Matching a set band gap within a group of crystals of four elements

The search looks among 14 crystals of four elements for one with a band gap of 4.2 eV, within 0.2 eV. Each candidate is calculated in turn with r2SCAN in GPAW 26.7.0. Earlier calculations provide the formation energy of all candidates. They are collected in the table below.

| candidate | structure | formation energy (eV/atom) |
|---|---|---|
| HfTi2NbSi8 | Pm | -0.508 |
| NaLaCo4O8 | F-43m | -1.707 |
| CdPb3Te2Se2 | Cm | -0.550 |
| Ag6SbPS6 | R3 | -0.197 |
| Al2CuAgO4 | P-6m2 | -2.201 |
| ZnInPTe | R3m | -0.475 |
| LuPb2AsO6 | P4/mmm | -1.685 |
| YSc2AlO6 | R32 | -3.475 |
| Hf3Co3Si2Ge | P-6 | -0.695 |
| AlCo4Si3Ge4 | I-42m | -0.190 |
| Hf2TiMoSi4 | Pmmm | -0.338 |
| AlGaIn3Sb5 | Cm | -0.248 |
| In3CuAs2Se2 | P-4m2 | -0.470 |
| YMg2NbO6 | Cc | -3.109 |

The search was guided by earlier results for crystals of four elements. In these, the band gap is mostly smaller where the formation energy is higher.

The search begins with CdPb3Te2Se2, which gives 0.8 eV.

This falls short of the target. YSc2AlO6 is chosen next, since its formation energy of -3.475 eV/atom is lower. The result is 4.2 eV.

The crystal meets the condition. The search took two runs.